Using SevenNet-l3i5 in SevenNet, the density is calculated for one candidate after another, in order to find which of 11 crystals that contain selenium reaches 5.07 g/cm³ within 0.10 g/cm³. Already known for all candidates is the mean atomic mass, listed in the table below.

| candidate | mean atomic mass (u) |
|---|---|
| KTeSeO6 (Imma) | 38.0 |
| Ba2Bi2Se3O2 (C2/m) | 106.8 |
| Zn6Se5S (R3) | 68.3 |
| Hg6Se5S (R3) | 135.9 |
| ZnCu2GeTe3Se (P1) | 90.9 |
| Zr3HfSe8 (I-42m) | 90.3 |
| Cd4Te3Se (Pmm2) | 113.9 |
| Cd4TeSe3 (P-43m) | 101.8 |
| KInSe2 (R-3m) | 78.0 |
| Fe3Se2S (P-6m2) | 59.6 |
| Bi8TeSe3O8 (C2/m) | 108.2 |

Earlier results for crystals that contain selenium show that those with a higher mean atomic mass mostly have a higher density. This guides the choice of candidates. The first candidate is Ba2Bi2Se3O2, whose density comes out as 6.45 g/cm³. Since the value is too high, a candidate with a lower mean atomic mass is chosen, namely KInSe2 (78.0 u). The calculation gives 4.60 g/cm³. A straight line through the last two results puts the target at a mean atomic mass of about 85.3 u. Of the crystals left, Zr3HfSe8 comes nearest, with 90.3 u. It gives 6.18 g/cm³. Since the required mean atomic mass should lie between 78.0 u and 90.3 u, as the results and the guiding rule indicate, and since no untried candidate has a mean atomic mass in that interval, the search closes without a result. The closest value found was KInSe2's, 4.60 g/cm³.